# Finding the pressure at which Ga2SbAs (P-4m2) reaches the wanted lattice parameter c

Using PBEsol in GPAW 26.7.0, I looked for the pressure that brings the lattice parameter c of Ga2SbAs (P-4m2) to 11.6308 Å, to within 0.0070 Å. I should say that runs are possible at 0, 0.5, 1 and 2 GPa and at nothing in between.

The first run was at 0 GPa, with a result of 11.7585 Å. Up to now the value is too high. It is known that pressure usually shortens the lattice parameters. Following that, the search moves on to 1 GPa, where the result is 11.6866 Å. The linear estimate from the two latest runs is about 1.78 GPa. At 2 GPa, the nearest setting available, the result was 11.6268 Å. This result is close enough to 11.6308 Å, so no further runs are needed. The search took three runs in total.